Crystals of space group P-43m: screening for a target transverse speed of sound

We calculate the transverse speed of sound of 12 crystals of space group P-43m one by one with PET-MAD-S 1.6 in UPET 0.3.1 until one reaches 5.284 km/s within 0.100 km/s. Earlier calculations provide the volume per atom of each candidate, listed below.

\begin{tabular}{lr}
\hline
candidate & volume per atom (Å³) \\
\hline
Mg4TiN4 & 12.346 \\
Al4As3P & 22.315 \\
Al4SbAs3 & 24.517 \\
Cd4TeSe3 & 30.416 \\
Al3GaP4 & 20.461 \\
Ga4AsP3 & 20.847 \\
Ga4Sb3As & 27.312 \\
Hg3PbS4 & 28.282 \\
NbCu3S4 & 20.784 \\
Ti4PdPt3Si4 & 16.747 \\
Cu4IBr3 & 23.707 \\
AlGa3P4 & 20.313 \\
\hline
\end{tabular}

Earlier results for crystals of space group P-43m show that those with a larger volume per atom mostly have a lower transverse speed of sound, and this guides the choice. First we calculate Ga4Sb3As and obtain 2.414 km/s. Too low. We therefore turn to Ti4PdPt3Si4, whose volume per atom is smaller at 16.747 Å³, and obtain 2.951 km/s. The result is too low, so we move to a crystal with a smaller volume per atom: Mg4TiN4, with 12.346 Å³. It gives 5.247 km/s. This is the crystal in question, and the search ends after three runs.